Target: a uniaxial stress of 1.0 GPa for Al2GaAs2P (P3m1), within 0.2 GPa. Setting: strain along [0001] under uniaxial stress. Method: r2SCAN in VASP 6.6.1. Runs can be done only at -1.5, -0.75, +0.75 and +1.5 %, and at no other settings.

The first run, at -0.75 %, gives -1.1 GPa. So far the result is too low, and more stretching needs more tensile stress. That points to +1.5 %, and the run there gives 2.2 GPa. By a linear estimate from the last two points, the target sits at about +0.68 %. The run at +0.75 %, the closest available, gives 1.1 GPa. That falls within tolerance, which finishes the search in three runs.